# Tuning the minimum direct gap of AlGa2As2P (P3m1) by biaxial strain in the (0001) plane

For AlGa2As2P (P3m1), the biaxial strain in the (0001) plane is varied until the minimum direct gap comes within 0.009 eV of 0.744 eV, with each setting calculated in the unnamed plane-wave code at the PBE level. Only the settings -1, -0.5, 0, +0.5 and +1 % are available for runs.

The initial setting is +1 %, for which the calculation gives 0.687 eV.

With the first run made at a limit of the range and its value too low, settings on only one side are left for consideration. 0 % is selected next. The result is 0.785 eV.

From a linear estimate based on the last two results, the target is expected near +0.42 %. The closest setting that can be used is +0.5 %, where 0.738 eV is obtained.

This is within the tolerance around the target of 0.744 eV, and the search is ended after three runs.